The question is at which pressure the maximum zone-centre phonon frequency without LO shift of InBPN (P3m1) reaches 948 cm⁻¹, within 4 cm⁻¹. We answer it with PET-OMat-S calculations in UPET. Any run has to use one of 0, 4, 8 and 12 GPa. Settings in between are not available.

Starting from 8 GPa, we obtain 971 cm⁻¹. This is above the target, and one run is not enough to know which way to move. At 4 GPa the result is 947 cm⁻¹.

That is within the tolerance, so the search stops here. For exactly 948 cm⁻¹, interpolation gives a setting of about 4.17 GPa.